This entry searches 14 crystals of space group I-4 for a volume per atom of 22.9 Å³. A deviation of 0.8 Å³ is accepted. Each candidate is calculated in turn with SevenNet-l3i5 in SevenNet.

The candidates and their known mean atomic masses are listed below.

| candidate | mean atomic mass (u) |
|---|---|
| AlAu2BSe4 | 93.5 |
| AlGaCu2S4 | 44.0 |
| Sc2CdTe4 | 101.8 |
| GeSnO4 | 42.6 |
| ZrHfSiGeO8 | 41.5 |
| SiGeO4 | 27.5 |
| TaMoSb2O8 | 54.0 |
| LaScNb2O8 | 41.5 |
| GaCuHg2S4 | 82.8 |
| LaScAlBiO6 | 51.6 |
| Ca2TiGeN4 | 32.1 |
| ZrHfTi2O8 | 41.1 |
| MgCdPb2As4 | 106.4 |
| CdCu2GeTe4 | 102.8 |

This search draws on earlier results for crystals of space group I-4. In those, the volume per atom was mostly larger when the mean atomic mass was higher. The next candidate is chosen accordingly.

The first candidate is LaScNb2O8. Its volume per atom comes out as 12.9 Å³. The target is higher. Hence GaCuHg2S4 is tried, whose mean atomic mass is higher at 82.8 u. Its value is 22.8 Å³. The crystal matches the target within the tolerance. No further candidates are needed.